### Exercise: tuning the volume per atom of SiGe (wurtzite) through the strain along [0001] under uniaxial stress

Exercise: find the strain along [0001] under uniaxial stress for which the volume per atom of SiGe (wurtzite) equals 22.955 Å³ to within 0.030 Å³. We use GFN1-xTB, as implemented in tblite 0.8.0. Runs are possible only at the settings -3.6, -2.4, -1.2 and 0 %.

At -3.6 %, the calculation gives 22.710 Å³. The value so far is too low. We know that stretching a crystal usually gives it more volume. This tells us which side to search. The next setting is -1.2 %, and it gives 23.009 Å³. The target is enclosed by the runs at -3.6 % and -1.2 %. A run at -2.4 %, inside this range, gives 22.855 Å³. The settings -2.4 % and -1.2 % are neighbours. The target 22.955 Å³ lies between their results. Neither result is within the tolerance, however. The closer of the two is -1.2 %, with 23.009 Å³. A straight line between the two results reaches the target at about -1.6 %.

The table below lists all runs described above. They appear in the order in which they were made.

```
strain (%)  volume per atom (Å³)
-3.6                      22.710
-1.2                      23.009
-2.4                      22.855
```